The aim was to find, among 11 films with (001) faces, one whose ionisation energy is 6.882 eV to within 0.100 eV, calculating candidates one after another with LDA in VASP 6.6.1. We took structures that had already been relaxed with r2SCAN. The band gap of every candidate is available from earlier calculations and is collected here.

| candidate | crystal structure | film | band gap (eV) |
|---|---|---|---|
| CsI3(001) | Pnma | 5.0 Å | 2.1 |
| SiGe(001) | C2/c | 9.6 Å, H-capped | 0.5 |
| Hf2N2O(001) | C2/c | 4.8 Å | 0.4 |
| CaZnF4(001) | I4_1/a | 11.0 Å | 4.9 |
| SrS(001) | rock salt | 9.0 Å | 2.4 |
| AgCl(001) | – | 11 Å, Ag at the surface | 0.9 |
| CuAgCl2(001) | – | 11 Å, Cu at the surface | 0.3 |
| AuO(001) | C2/c | 5.1 Å | 0.2 |
| Al4GeO8(001) | C2/m | 7.6 Å | 1.9 |
| BiPO4(001) | Cmcm | 14.4 Å | 3.7 |
| TaInO4(001) | P2/c | 10.4 Å | 2.7 |

Earlier results for films with (001) faces show that those with a larger band gap mostly have a higher ionisation energy, which guides the choice among these candidates.

For AgCl(001), the first candidate, the ionisation energy is 5.856 eV. Too low, so a larger band gap was needed next. Al4GeO8(001), with a band gap of 1.9 eV, yields 6.884 eV. This is within the tolerance, so the crystal sought has been found after two runs.